**Finding the pressure at which LiCoO2 (R-3m) reaches a given transverse speed of sound**

At what pressure does the transverse speed of sound of LiCoO2 (R-3m) reach 4.525 km/s, within 0.020 km/s? To be settled by PBEsol calculations in VASP. Possible settings for the runs: 0, 5, 10 and 15 GPa only.

At 0 GPa the result is 4.230 km/s.

A value below the target at the end of the range leaves only one direction open. The run with 10 GPa comes next and gives 4.513 km/s. Inside the tolerance, so search finished. Total: two runs.